The question is which biaxial strain in the (10-10) plane gives Si2GeSn3 (P3m1) a density of 4.78 g/cm³, to within 0.01 g/cm³. I answered it with PBE calculations in GPAW. Runs are only available at -1, -0.5, 0, +0.5 and +1 %.

A first run at +1 % gives 4.64 g/cm³. Stretching a crystal usually lowers its density. With the current value too low, that points to +0.5 %, and the run there gives 4.68 g/cm³.

That moved the right way but too little. At 0 % I get 4.71 g/cm³. A straight line through the last two runs reaches the target at about -1.17 %. The nearest available setting is -1 %, which gives 4.78 g/cm³. That meets the target of 4.78 g/cm³ within the tolerance, so no further runs are needed.

For reference, here are all the runs in the order they were made.

| strain (%) | density (g/cm³) |
|---|---|
| 1 | 4.64 |
| 0.5 | 4.68 |
| 0 | 4.71 |
| -1 | 4.78 |